The biaxial strain in the (001) plane that gives HfNiSi (half-Heusler) a chosen mean nearest-neighbour distance

The target is a mean nearest-neighbour distance of 2.55 Å for HfNiSi (half-Heusler), within 0.01 Å. The setting to vary is biaxial strain in the (001) plane. Each run uses PBE in Quantum ESPRESSO. The settings at which a calculation may be performed are restricted to -3, -1.5, 0, +1.5 and +3 %.

A first calculation at −3 % gives 2.48 Å. So far the result was too low. It is known that stretching a crystal usually moves its atoms apart. That pointed to 0 % as the next setting. The run gave 2.51 Å. A linear estimate from the last two runs points to about +4.0 %. The run at +3 % is the nearest possible. Its value is 2.55 Å. The target is met within the tolerance. That ends the search after three runs.

Below is a summary of all runs. They follow the order in which they were carried out.

```json
[
  {"strain (%)": -3, "mean nearest-neighbour distance (Å)": 2.48},
  {"strain (%)": 0, "mean nearest-neighbour distance (Å)": 2.51},
  {"strain (%)": 3, "mean nearest-neighbour distance (Å)": 2.55}
]
```